The task is to find, among 10 films with (010) faces, a crystal whose ionisation energy is 8.5 eV to within 0.1 eV. Candidates are computed one by one with PBEsol in VASP 6.6.1. The following table collects the band gap of the candidates, as found in earlier calculations.

\begin{tabular}{lrrr}
\hline
candidate & crystal structure & film & band gap (eV) \\
\hline
GeSnTeSe(010) & R3m & 6.3 Å & 0.3 \\
Pb2Bi2Te5(010) & Cm & 6.3 Å & 1.1 \\
Al2GaAs3(010) & Imm2 & 12.1 Å & 0.9 \\
GaPN2O(010) & Cm & 13.2 Å & 2.9 \\
GaBSO2(010) & Ima2 & 13.5 Å & 1.2 \\
LaY3O6(010) & Cm & 7.3 Å & 2.8 \\
InBr(010) & Cmcm & 6.0 Å & 2.3 \\
TaVO5(010) & P2\_1/m & 7.4 Å & 1.7 \\
AlHO2(010) & Pnma & 4.3 Å & 3.9 \\
CaCdS2O8(010) & Amm2 & 6.9 Å & 3.9 \\
\hline
\end{tabular}

We choose with a rule drawn from earlier results for films with (010) faces: a larger band gap mostly means a higher ionisation energy.

The search begins with GeSnTeSe(010), which gives 4.5 eV. Too low. The next candidate, AlHO2(010), has a larger band gap (3.9 eV) and gives 8.5 eV. That matches 8.5 eV within the tolerance, so this crystal is the one sought, found after two runs.